**Adjustment of uniaxial strain along z to reach a specified pressure for ZnS (wurtzite)**

The uniaxial strain along z at which the pressure of ZnS (wurtzite) reaches 2.3 GPa, within 0.1 GPa, is determined from LDA calculations performed with the unnamed plane-wave code. Runs could be performed at -3, -2.4, -1.8, -1.2 and -0.6 % only.

An initial run at -3 % yields 2.9 GPa. The value obtained so far was too high. Since stretching a crystal lowers the pressure in it, the search was moved to -2.4 %, where 2.3 GPa was obtained. This result is within the tolerance, so the search was concluded.